Calculations with PBEsol in VASP 6.6.1 are used to find the pressure for which HgTe (zinc blende) attains an elastic constant C12 of 47 GPa, to within 1 GPa. The settings considered here are restricted to 0, 1, 2 and 4 GPa.

Starting at 0 GPa, the calculation gives 37 GPa. The first calculation used the setting at one end of the range and gave a value below the target. The search was accordingly restricted to the remaining side, where 1 GPa yielded 42 GPa.

From a straight line through the two most recent results, the target is expected at about 2.0 GPa. The run is made at 2 GPa, the nearest available setting, and gives 47 GPa. The result is therefore sufficiently close to the target of 47 GPa, and no further runs were needed.